HfTiCrN3 (P3m1): adjusting the strain along [0001] under uniaxial stress to reach a given mean nearest-neighbour distance

Using VASP and PBEsol, we look for the strain along [0001] under uniaxial stress at which the calculated mean nearest-neighbour distance of HfTiCrN3 (P3m1) equals 2.106 Å, allowing a deviation of 0.001 Å. The calculations in this exercise can only be run at the following settings: -2.4, -1.2, 0, +1.2 and +2.4 %.

Our first run is at 0 %, and it comes out at 2.109 Å.

Our current result is too high, and we know that stretching a crystal usually moves its atoms apart. This tells us which side of the range to search, and the next run, with -1.2 %, gives 2.106 Å.

This lies within the tolerance of the target, so the search ends here.